## Tuning the density of MgGeO3 (R32) by biaxial strain in the (0001) plane

The task is to find the biaxial strain in the (0001) plane that brings the density of MgGeO3 (R32) to 4.796 g/cm³ within 0.020 g/cm³. To this end, calculations were performed with SevenNet-l3i5 in SevenNet. The available settings are limited to -2.4, -1.2, 0, +1.2 and +2.4 %, and calculations at intermediate values are not possible.

The initial run was made at −2.4 % and produced 4.965 g/cm³. The value obtained so far is too high. Since stretching a crystal usually lowers its density, the next run was made at 0 %, which gives 4.796 g/cm³. The run at 0 %, with 4.796 g/cm³, satisfies the target of 4.796 g/cm³. In total, two runs were made.